Which of 10 crystals of space group P-6m2 has a maximum zone-centre phonon frequency without LO shift of 394.21 cm⁻¹, within 20.00 cm⁻¹? We calculate the maximum zone-centre phonon frequency without LO shift for one candidate at a time with PET-MAD-S 1.6 in UPET.

Earlier calculations provide the following values of the bulk modulus for the candidates.

| candidate | bulk modulus (GPa) |
|---|---|
| ScV2N2Cl | 152.3 |
| W2SiGe | 217.8 |
| Mo2AsP | 181.7 |
| Ta2Nb3P5 | 168.9 |
| TaNb2CN2 | 266.5 |
| HfTiN2 | 234.2 |
| Mg2MoAs2F | 75.7 |
| BaInPt | 52.4 |
| Cs3BrCl2 | 13.6 |
| LaMg2Te3F | 56.3 |

Among crystals of space group P-6m2, a higher bulk modulus mostly goes with a higher maximum zone-centre phonon frequency without LO shift, according to earlier results. The search uses this to choose among the candidates.

A calculation on TaNb2CN2 opens the search and returns 725.36 cm⁻¹.

Since the value is too high, the next choice is Ta2Nb3P5, with a lower bulk modulus of 168.9 GPa. The calculation returns 405.09 cm⁻¹.

This crystal matches the target of 394.21 cm⁻¹, so no further candidate is needed.